We want to find the biaxial strain in the (0001) plane at which Zn2TeS (P3m1) attains a volume per atom of 22.757 Å³, to within 0.050 Å³. This is done with a series of calculations using PBEsol in Quantum ESPRESSO. In answering it, we can draw only on calculations at -3, -2, -1 and 0 %, the settings at which runs are possible.

A first calculation at -3 % returns 22.447 Å³. The result up to this point is too low. It is known that stretching a crystal usually gives it more volume, so the setting has to be shifted accordingly, and with -1 % the calculation gives 23.100 Å³.

If the last two results are joined by a straight line, the target falls at about -2.1 %. The closest setting on offer is -2 %, which gives 22.771 Å³. This meets the target of 22.757 Å³ within the tolerance, and so the search is finished.